To locate the strain along [100] under uniaxial stress that brings the density of WTeS (Cm) to 9.45 g/cm³ (tolerance 0.01 g/cm³), we carried out a series of PET-OMAD-S+D3(BJ) calculations with UPET. Calculations are available only at the following settings: -2.4, -1.6, -0.8 and 0 %.

The first run, at 0 %, gives 9.39 g/cm³. Because stretching a crystal usually lowers its density, a value that is too low indicates on which side the target lies. The next run was therefore made at -0.8 % and yielded 9.45 g/cm³. With the target of 9.45 g/cm³ reproduced within the tolerance, the search is complete.